Ca4Al6O13 (I-43m): the share of Ca replaced by Sr required for a given mean nearest-neighbour distance

The share of Ca replaced by Sr at which the mean nearest-neighbour distance of Ca4Al6O13 (I-43m) reaches 1.8877 Å, within 0.0020 Å, was determined by calculations with PBEsol in Quantum ESPRESSO. Calculations are restricted to the settings 0, 25, 50, 75 and 100 %, and no others can be run.

A first run was made at 25 % and gave 1.8747 Å.

Too low a value was obtained, and one run does not show which way to go. A second run at 50 % gave 1.8796 Å.

A straight line through the last two results gives about 91 % for the target. The nearest available setting is 100 %, which gave 1.9059 Å.

A linear estimate from the last two runs puts the target at about 65 %, so the nearest setting available, 75 %, was used next. It gave 1.8866 Å.

At 75 %, the value of 1.8866 Å meets the target. The search took four runs.